**A prescribed band gap for CdS (wurtzite) and the thickness of a film with (11-20) faces required to reach it**

It is asked at which thickness of a film with (11-20) faces the band gap of CdS (wurtzite) reaches 2.669 eV, within 0.030 eV. The question is answered by calculations with HSE06@PBE in GPAW. The geometries had been obtained in advance by relaxation with PBEsol. The settings open to calculation are restricted to 4.1, 6.2, 8.3 and 10.3 Å.

The first run, at 8.3 Å, gives 2.802 eV. This value is too high. Since a single run does not show in which direction to proceed, a second run is made at 10.3 Å. It gives 2.671 eV. The deviation from the target of 2.669 eV is within the tolerance, so the search stops here, after two runs in all.